### Finding a crystal with a chosen electron affinity among single layers

Our task is to find, among 13 single layers, a crystal whose electron affinity is 4.55 eV, within 0.05 eV. We use PBE0@PBE in GPAW and calculate one candidate after another. The crystal structures themselves come from an earlier relaxation with PBE, a separate method. The table below lists the band gap for each candidate, taken from earlier calculations.

| candidate | band gap (eV) |
|---|---|
| AuI | 3.72 |
| Bi2Sb2Te2SeS3 | 1.38 |
| BiSbI6 | 3.62 |
| Sb2TeSe2 | 1.79 |
| MoSe2 | 2.60 |
| BiSb3Se6 | 1.65 |
| Bi3SbTe6 | 1.84 |
| MoTe2 | 2.18 |
| SiGeAsP | 2.92 |
| MoS2 | 2.83 |
| BiSbTeSe2 | 1.87 |
| Bi4Te2Se3S | 1.87 |
| Sb4Te5S | 1.88 |

To choose well, we use what earlier results show for single layers, namely that a larger band gap mostly comes with a smaller electron affinity.

We begin with AuI, and the result is 2.26 eV.

Since the result is too low, the next candidate should have a smaller band gap. We take Bi2Sb2Te2SeS3 (1.38 eV) and get 4.52 eV.

This is the one we were after, with the target of 4.55 eV met, and the search ends after two runs.